The task: find the biaxial strain in the (0001) plane at which Ba2TlPCl2 (P-6m2) has a band gap of 0.552 eV, within 0.020 eV. We use r2SCAN in VASP for each run. Pick from 0, +1.5, +3 and +4.5 %. Those are the only settings we can run.

First run: at 0 %, we get 0.787 eV. The first run sat at one end of the settings, and the value was too high. There is nowhere to go but the other way. So the next run uses +3 %, which gives 0.597 eV. Good direction, but we need more. At +4.5 % the result is 0.513 eV. Neither +3 % nor +4.5 % gives a result within the tolerance. These two settings sit next to each other, and 0.552 eV lies between what they give. So there is no setting left to try. The nearest result comes from +4.5 %: 0.513 eV. Joining the two results with a straight line gives about +3.8 % for the target.